Which of 12 crystals of three elements has an effective hole mass of 2.1 mₑ, within 0.1 mₑ? The effective hole mass is calculated with r2SCAN in the unnamed code, one candidate at a time.

Band gap for each candidate, from earlier calculations:

```
candidate,band gap (eV)
ScIn5N6 (P31m),0.99
Ga7InAs8 (Pm),0.73
Al3InO6 (R3),4.49
Na4HgSb2 (R-3m),1.05
Zn2HgTe3 (P6_3mc),0.69
Tl4SeS3 (Fmm2),0.69
SiGe3O8 (C2),4.58
GePN3 (Amm2),1.22
Zn7CdO8 (Amm2),0.89
Al2BiAs (P-4m2),0.56
Zn3CdS4 (P3m1),2.09
Sr2MgSb2 (Cmc2_1),1.27
```

Guide for the search: among crystals of three elements, the band gap and the effective hole mass have mostly risen together in earlier results, a larger band gap going with a larger effective hole mass.

1. The first crystal calculated is Zn7CdO8, giving 0.5 mₑ.
2. Going to a larger band gap because the value is too low: SiGe3O8, band gap 4.58 eV, result 2.7 mₑ.
3. Going to a smaller band gap because the value is too high: Zn3CdS4, band gap 2.09 eV, result 0.5 mₑ.
4. The value is too low, so the next pick has a larger band gap. Al3InO6, with 4.49 eV, gives 2.1 mₑ.

This is the crystal sought (target 2.1 mₑ). Search stopped after four runs.